The aim is to find the biaxial strain in the (0001) plane that brings the density of LiCoO2 (R-3m) to 4.64 g/cm³, within 0.01 g/cm³. We answer this with MACE-MPA-0 in MACE. The available settings are limited to 0, +1, +2 and +3 %.

Our starting point is 0 %, with a result of 4.78 g/cm³. The current value is too high. Since stretching a crystal usually lowers its density, the next run uses +1 % and gives 4.71 g/cm³.

A straight line through the last two runs reaches the target at about +2.0 %. The nearest available setting is +2 %, which gives 4.65 g/cm³. The search ends at +2 %, which gives 4.65 g/cm³ and thus meets the target.